Adjustment of strain along [001] under uniaxial stress to reach a set volume per atom for ZrS2 (P2_1/c)

The aim was to find the strain along [001] under uniaxial stress at which the volume per atom of ZrS2 (P2_1/c) reached 21.203 Å³, within 0.009 Å³. This was determined by calculations with GFN1-xTB in tblite 0.8.0. The runs were restricted to the following settings: -0.75, 0, +0.75 and +1.5 %.

Starting at 0 %, the calculation returned 21.090 Å³. +0.75 % was tried next and gave 21.152 Å³. It had been chosen because the value was too low and because stretching a crystal usually gives it more volume. From the last two runs, a linear estimate placed the target at roughly +1.37 %. The nearest setting available was +1.5 %, which gave 21.207 Å³. This lay within the tolerance, and no further settings were tried.